**Searching crystals that contain sulfur for a wanted maximum zone-centre phonon frequency without LO shift**

We want to find which of 12 crystals that contain sulfur has a maximum zone-centre phonon frequency without LO shift of 244.98 cm⁻¹, within 5.00 cm⁻¹. We calculate the maximum zone-centre phonon frequency without LO shift for one candidate at a time with MACE-MPA-0 in MACE. From earlier calculations, I already know the mean nearest-neighbour distance of every candidate:

| candidate | structure | mean nearest-neighbour distance (Å) |
|---|---|---|
| Zn4HgS5 | I-4m2 | 2.3850 |
| Zn4PbSeS4 | R3m | 2.4224 |
| LaLuTl2S4 | C2/m | 2.8391 |
| NdTiSO2 | P4/mmm | 2.2291 |
| Mg4As2S | P4/mmm | 2.6468 |
| SrLa3As3S | P-6m2 | 2.9250 |
| NaLiNbSbS6 | R3 | 2.4933 |
| ZrCrAgS4 | Imma | 2.4745 |
| NbAg3S4 | P-43m | 2.4345 |
| Rb2Y2S3O | Pm | 2.7031 |
| Zn3Cd2Se2S3 | R3m | 2.4504 |
| LaNbS4 | I4_1/a | 2.4247 |

Among crystals that contain sulfur, a larger mean nearest-neighbour distance mostly goes with a lower maximum zone-centre phonon frequency without LO shift, according to earlier results. This guides which candidate I pick next.

We begin the search with NbAg3S4. Its maximum zone-centre phonon frequency without LO shift comes out as 374.10 cm⁻¹. Since the last value is too high, the next candidate is SrLa3As3S, with a larger mean nearest-neighbour distance of 2.9250 Å. We obtain 245.71 cm⁻¹. The result falls within the tolerance, so this is the crystal the search is after.